Setting the pressure to obtain a target density for SiC (wurtzite)

The task is to find the pressure at which SiC (wurtzite) has a density of 3.426 g/cm³, to within 0.010 g/cm³, using calculations with PBEsol in Quantum ESPRESSO 7.5. Only 0, 5, 10 and 15 GPa are available as settings for the runs, and any answer must be chosen from among them.

At 10 GPa, where we start, the calculation gives 3.357 g/cm³. Since the value is too low and pressure raises the density, there is no need to test settings on the other side. The next run, at 15 GPa, produces 3.420 g/cm³. This lies within the tolerance of the target, so the search ends here.